This section describes a search among 14 crystals of space group P31m that contain sulfur for a formation energy of −0.7513 eV/atom (tolerance 0.0300 eV/atom). Candidates were calculated sequentially with r2SCAN in the unnamed plane-wave code.

Each candidate's mean nearest-neighbour distance is already known from earlier calculations, and the values are tabulated as follows.

| candidate | mean nearest-neighbour distance (Å) |
|---|---|
| Hg6Te3SeS2 | 2.66 |
| Pb6Te3SeS2 | 2.93 |
| Al2GaAg3S6 | 2.42 |
| Zn2CdSn3Se3S3 | 2.52 |
| Zn2CdHg3Se3S3 | 2.46 |
| Cd3Hg3TeSe2S3 | 2.61 |
| Na6S5O | 2.26 |
| Mg3Zn2CdSe3S3 | 2.42 |
| Ca3Zn2CdSe3S3 | 2.49 |
| MgZn5Te3S3 | 2.44 |
| AlGa2Ag3S6 | 2.42 |
| ZnCd5SeS5 | 2.47 |
| Zn6Te3SeS2 | 2.44 |
| MgCd5SeS5 | 2.52 |

For crystals of space group P31m that contain sulfur, earlier calculations indicate that the formation energy is mostly higher where the mean nearest-neighbour distance is larger. This relation informed the order in which candidates were examined. We began with Zn6Te3SeS2, obtaining a formation energy of −0.6873 eV/atom. Being above the target, this result points to a smaller mean nearest-neighbour distance. Al2GaAg3S6, with 2.42 Å, was therefore calculated next and gives −0.7413 eV/atom. This crystal is therefore the one sought, and the search ends here.